# Which of the films with (010) faces has the wanted ionisation energy

Task: among 11 films with (010) faces, find one with an ionisation energy of 5.9 eV, within 0.1 eV. Each candidate is calculated in turn with r2SCAN+rVV10 in VASP. Before these calculations, the structures were relaxed with PBE.

Each candidate has a known band gap from earlier calculations. See the table.

| candidate | crystal structure | film | band gap (eV) |
|---|---|---|---|
| SnSiO4(010) | Cmmm | 9.8 Å | 1.65 |
| Ba2PdO3(010) | Immm | 8.3 Å | 0.49 |
| MgSiP2(010) | Pna2_1 | 4.0 Å | 1.89 |
| Ga3SbAs2(010) | Imm2 | 18.8 Å | 0.63 |
| AlIn3P4(010) | Cm | 10.3 Å | 1.40 |
| GeSnO4(010) | Cmmm | 6.6 Å | 1.65 |
| GeSnS2(010) | Cm | 7.9 Å | 1.20 |
| Ge2Sb2Te5(010) | Cm | 12.2 Å | 0.58 |
| BaAg2SnSe4(010) | I222 | 7.7 Å | 1.79 |
| Al4SbAsP2(010) | Cm | 4.1 Å | 2.26 |
| Ga3SbP2(010) | Imm2 | 12.2 Å | 0.68 |

For films with (010) faces, those with a larger band gap mostly have a higher ionisation energy. This guides the choice.

The first candidate is MgSiP2(010). Its ionisation energy comes out as 6.2 eV.

Above the target. The next candidate, BaAg2SnSe4(010), has a smaller band gap of 1.79 eV. It gives 5.9 eV.

The result meets 5.9 eV. This is the crystal we sought, found after two runs.